Among 12 crystals that contain carbon, the search is for a crystal with a density of 10.7 g/cm³, allowing 0.3 g/cm³. Each candidate's density is computed in turn with PBE in Quantum ESPRESSO 7.5.

As a guide, the following table gives the mean atomic mass of each crystal, already known.

| candidate | structure | mean atomic mass (u) |
|---|---|---|
| Ta2NbMoC4 | R3m | 74.85 |
| Ca3ZrAs2C | P-6m2 | 53.33 |
| CrWMoC2 | R3m | 71.16 |
| Si4GeC3 | P3m1 | 27.63 |
| TaNb3CN3 | Pmm2 | 64.21 |
| TaWC2 | P4/mmm | 97.20 |
| Ta2Nb3C2N3 | Amm2 | 70.67 |
| Ta3Nb3C4N2 | Pm | 74.80 |
| Ti3C2 | R3m | 33.52 |
| K2PdC2 | P-3m1 | 41.73 |
| SiSn2C | P3m1 | 69.38 |
| CoAuSe2C2 | Pc | 72.98 |

Among crystals that contain carbon, previous calculations indicate that a higher mean atomic mass usually goes with a higher density. This trend informs which candidate to examine next.

For Ta2NbMoC4, the first crystal examined, the result is 11.3 g/cm³.

The result exceeds the target, and the search turns to a lower mean atomic mass. The choice is Ta2Nb3C2N3, at 70.67 u, which yields 10.5 g/cm³.

This crystal fulfils the requirement, and no further candidates need to be examined.